At which biaxial strain in the (11-20) plane does the band gap of HfSi2N4 (R3m) come to 2.27 eV, within a tolerance of 0.02 eV? Calculations with PBEsol, carried out in VASP, are used to answer this. Runs were possible at -3, -2, -1 and 0 % only, and the discussion below is confined to these settings.

At 0 %, the initial calculation yields a value of 2.40 eV. An extreme setting was chosen for the first run, and the result exceeds the target. Consequently the search is confined to one side of the range. The next run, at -1 %, returns 2.28 eV. As this value is within the tolerance of the target, the search is concluded, having required two runs in total.